The pressure giving a mean nearest-neighbour distance of 2.296 Å ± 0.001 Å for Co8SiGe3 (P-6m2) is sought. Runs are made with PBEsol in Quantum ESPRESSO 7.5. No settings other than 0, 2.5, 5 and 7.5 GPa can be run.

At 0 GPa, 2.317 Å is obtained. Result so far: too high. It is known that pressure usually brings the atoms closer together. Accordingly, 5 GPa was run next and gave 2.302 Å. A straight line through the last two runs reaches the target at about 7.0 GPa. The nearest available setting, 7.5 GPa, gives 2.296 Å. This meets the target of 2.296 Å within the tolerance. No further runs were made.